At which strain along [001] under uniaxial stress does the uniaxial stress of Cu2ZnSnS4 (I-42m) reach −0.85 GPa, within 0.09 GPa? I answer this with r2SCAN calculations in GPAW 26.7.0. I can give results for -1.6, -0.8, +0.8 and +1.6 % only, since these are the settings at which runs are possible.

My first run is at −0.8 % and yields −0.43 GPa. So far the result is too high, and more stretching needs more tensile stress. I therefore tried −1.6 % next and got −0.85 GPa. That is close enough to the target of −0.85 GPa, and the search ends here.